This section describes a search among 12 crystals of space group R3m for a density of 5.532 g/cm³ (tolerance 0.200 g/cm³). Candidates were calculated sequentially with PBEsol in VASP. The table below lists the candidates together with their mean atomic mass, which is known in advance.

| candidate | mean atomic mass (u) |
|---|---|
| B5P3N2 | 17.50 |
| Cd4PbTe4Se | 124.62 |
| ZnAlPS | 38.85 |
| SnPb3Te4 | 156.34 |
| ZnCd3Te3S | 102.18 |
| InCdSbS | 95.26 |
| KGeAsO | 50.66 |
| Al4Sb2AsP | 57.17 |
| Rb2TeI3Cl3 | 87.29 |
| BaZrPCl | 73.74 |
| SnPbNCl | 93.84 |
| GaIn6As5P2 | 85.37 |

For crystals of space group R3m, earlier calculations indicate that the density is mostly higher where the mean atomic mass is higher. This relation informed the order in which candidates were examined. The first calculation, for Cd4PbTe4Se, yields a density of 5.909 g/cm³. As the result exceeds the target, we turned to ZnCd3Te3S, whose mean atomic mass is lower (102.18 u). The calculated value is 5.648 g/cm³. The search thus ends with this crystal, whose value agrees with the target of 5.532 g/cm³ within the tolerance.